Using the unnamed code with PBEsol, runs at several values of the biaxial strain in the (111) plane are made until the minimum direct gap of AlN (zinc blende) is within 0.03 eV of 3.84 eV. Runs are available only at the following settings: -2, -1, 0, +1 and +2 %.

A first run at 0 % yields 4.06 eV. Too high so far. To find out which way to move, a second run is done at +2 %, with a result of 3.62 eV. The last two runs, joined by a straight line, give an estimate of about +1.0 %. The next run therefore goes to +1 %, the nearest available setting, giving 3.84 eV. That is within the tolerance of the target, so the search ends after three runs in total.